## Reaching a set volume per atom in K2NiAs2 (Cmcm) by changing the biaxial strain in the (100) plane

Target: a volume per atom of 24.288 Å³ for K2NiAs2 (Cmcm), with a tolerance of 0.080 Å³. We vary the biaxial strain in the (100) plane and calculate each case with PET-OMat-S+D3(BJ) in UPET 0.3.1. Only -2.4, -1.2, 0, +1.2 and +2.4 % are possible settings for a run here.

We start at 0 % and get 24.996 Å³. The current value is too high, and stretching a crystal usually gives it more volume. So the next run uses −1.2 %. The result is 24.662 Å³. A straight line through the last two runs reaches the target at about −2.5 %. The nearest available setting is −2.4 %, and it gives 24.325 Å³. That lands within the tolerance around the target 24.288 Å³, and we stop.